# Target maximum zone-centre phonon frequency without LO shift: a search among crystals of space group P-43m

Which of 10 crystals of space group P-43m has a maximum zone-centre phonon frequency without LO shift of 326 cm⁻¹, within 10 cm⁻¹? The maximum zone-centre phonon frequency without LO shift is calculated for one candidate at a time, with PBE in VASP. Known volumes per atom from earlier calculations, listed by candidate:

```
candidate,volume per atom (Å³)
Rb4SnS4,35.4
Al4AsP3,21.5
InB3P4,15.0
Si7Sn,22.1
NaSrIn3P4,28.4
Y3ZnTlP4,30.3
Ga4As3P,23.0
Al3InP4,22.1
ScIn3N4,15.7
GaB3P4,13.8
```

The search relies on earlier results for crystals of space group P-43m. In these, the maximum zone-centre phonon frequency without LO shift is mostly lower where the volume per atom is larger.

The first candidate is Y3ZnTlP4. Its maximum zone-centre phonon frequency without LO shift comes out as 296 cm⁻¹. The result is below the target. Ga4As3P has a smaller volume per atom (23.0 Å³) and is tried next. It gives 322 cm⁻¹. This is the crystal the search was for. The search ends.